## Finding the right pressure for a chosen density of states near the Fermi level in InTe (rock salt)

The question here is which pressure brings the density of states near the Fermi level of InTe (rock salt) to 0.428 states/eV per atom, within 0.005 states/eV per atom. We answer it with WC calculations in FLEUR MaX-R8.1. Before these calculations, the structures had been relaxed with PBE. The possible settings are 0, 2, 4, 6 and 8 GPa. Runs at other values are not an option.

A first calculation at 0 GPa yields 0.503 states/eV per atom. The opening run sat at one end of the range of settings, and its value was too high. With only one direction left to explore, we move to 4 GPa, which produces 0.446 states/eV per atom.

The last two runs, joined by a straight line, reach the target at roughly 5.3 GPa. So the next run is at 6 GPa, the nearest setting available, giving 0.426 states/eV per atom. With this result inside the tolerance, the search is complete after three runs.